## Candidates among crystals of the NiAs type for a set Fermi velocity

PBE calculations in GPAW 26.7.0 are run on 12 crystals of the NiAs type, one at a time, until one shows a Fermi velocity of 9.3 ×10⁵ m/s within 0.3 ×10⁵ m/s. Earlier calculations give the mean nearest-neighbour distance of each candidate:

| candidate | mean nearest-neighbour distance (Å) |
|---|---|
| MoP | 2.4651 |
| GaSb | 2.9064 |
| SiSn | 2.8451 |
| PdS | 2.5482 |
| FeSb | 2.5728 |
| CuSe | 2.6025 |
| CuBi | 2.7304 |
| VP | 2.4009 |
| CoAs | 2.4122 |
| PtGe | 2.6150 |
| TiS | 2.4811 |
| FeSi | 2.3706 |

In earlier results on crystals of the NiAs type, the Fermi velocity was mostly higher for those with a larger mean nearest-neighbour distance. This trend guides the choice.

For FeSi, the first candidate, the calculated Fermi velocity is 3.7 ×10⁵ m/s. The value is too low. Moving to a larger mean nearest-neighbour distance, we take CuBi, whose mean nearest-neighbour distance is 2.7304 Å, and obtain 8.6 ×10⁵ m/s. A straight line through the last two results puts the target at a mean nearest-neighbour distance of about 2.7818 Å. Of the remaining candidates, SiSn comes nearest (2.8451 Å) and gives 9.5 ×10⁵ m/s. This is the crystal the search was looking for. It took three runs.